Exercise: choosing among films that contain platinum by maximum atomic spin moment

Exercise: which of 14 films that contain platinum has a maximum atomic spin moment of 3.52 μB, within 0.10 μB? The maximum atomic spin moment is calculated with PBEsol in the unnamed code, one candidate at a time.

From earlier calculations, the candidates have the following values of density of states near the Fermi level.

```
candidate	crystal structure	film	DOS within 0.2 eV of the Fermi level (states/eV per atom)
Ni6PdPt(110)	–	8 Å, Pt at the surface	1.7
CoCuPt2(110)	Pmmm	4.3 Å	1.1
Fe3Pt(111)	Cu3Au type	10.6 Å	1.2
NiCu2Pt(010)	Cm	5.3 Å	1.1
Co2Ni2CuPt(001)	–	10 Å, Cu at the surface	1.1
GdPt3(111)	–	9 Å, Gd at the surface	0.9
MnCoNiPt(110)	Pmm2	6.4 Å	1.1
Mn2PtRuP2(100)	Pmn2_1	3.6 Å	0.7
FeNi2Pt2(10-11)	R-3m	9.1 Å	1.3
MnCo2Ni2Pt2W(110)	–	8 Å, W at the surface	1.2
Ni5Pd3Pt2(110)	–	9 Å, Pt at the surface	1.6
Ni4PdPt2(11-20)	R3m	4.0 Å	1.8
MnFeNiPt(110)	P4mm	11.4 Å	0.8
Ni6Pt(11-20)	R-3m	6.4 Å	1.7
```

Guide: in earlier results for films that contain platinum, the maximum atomic spin moment is mostly smaller where the density of states near the Fermi level is higher. The search begins with NiCu2Pt(010), giving 0.66 μB. To bring the value up, we choose a lower density of states near the Fermi level. Mn2PtRuP2(100) has 0.7 states/eV per atom and gives 3.58 μB. This is the crystal sought, found after two runs.